We are given 9 crystals that contain tin. We look for one whose minimum direct gap equals 0.7 eV to within 0.1 eV. Each candidate is calculated separately with r2SCAN+D3(BJ) in GPAW 26.7.0. The geometries used here come from an earlier relaxation with PBE+D3(BJ). We already have the mean atomic mass for each crystal. It is shown in the table.

```
candidate  structure  mean atomic mass (u)
ZnSnO2          P4mm                  54.0
SnS2       CdI2 type                  60.9
Ca2CdSnF8       P4mm                  38.6
SnSeS             Cm                  76.6
CdSnO2          P4mm                  65.8
SnPbP2           R3m                  97.0
ZnSnSe2          R3m                  85.5
ZnCd2SnO4       Amm2                  59.1
SnPbBr6           R3                 100.7
```

We can use a trend found in earlier results for crystals that contain tin. In these crystals, the minimum direct gap is mostly smaller where the mean atomic mass is higher. That guides our choice. The search begins with SnSeS, which gives 1.2 eV. That value is too high. A higher mean atomic mass should help, so we try ZnSnSe2 (85.5 u). The result is 0.7 eV. This is within the tolerance. So this crystal is the one we were looking for.